# Matching a required transverse speed of sound among crystals that contain carbon

Calculations with PET-OMat-S in UPET 0.3.1, made for one candidate at a time, are to find which of 11 crystals that contain carbon has a transverse speed of sound of 4.05 km/s, within 0.06 km/s.

Below, each candidate is listed with its mean atomic mass, which is already known.

```
candidate           mean atomic mass (u)
Hf3W3CN5 (P3m1)                    97.42
Ti3Cr3Al2C4 (P3m1)                 33.47
GeSnC6 (P-42m)                     32.93
Si7Ge8C (Cm)                       49.35
V5CN4 (I4/m)                       32.27
FeBC (P6_3mc)                      26.22
Ti4CS (I-4m2)                      39.26
NbSi2C3 (P3m1)                     30.85
Nb2Cr2CN (P4mm)                    52.64
Zr2Hf2CN3 (C2/m)                   74.18
Ta5VC2N4 (Cm)                      86.31
```

Previous results for crystals that contain carbon show mean atomic mass and transverse speed of sound mostly moving in opposite directions, those with a higher mean atomic mass having a lower transverse speed of sound. This guides the selection. The first candidate is Hf3W3CN5, whose transverse speed of sound comes out as 2.85 km/s. This is too low, so a crystal with a lower mean atomic mass comes next: Nb2Cr2CN, with a mean atomic mass of 52.64 u. It gives 4.24 km/s. The result is too high. The next candidate therefore has a higher mean atomic mass: Zr2Hf2CN3, at 74.18 u, which gives 3.78 km/s. Taken together, the results and the rule that guided the search place the wanted crystal at a mean atomic mass between 52.64 u and 74.18 u. None of the candidates not yet computed falls in this interval, so the search ends without a match. The closest result is that of Nb2Cr2CN, at 4.24 km/s.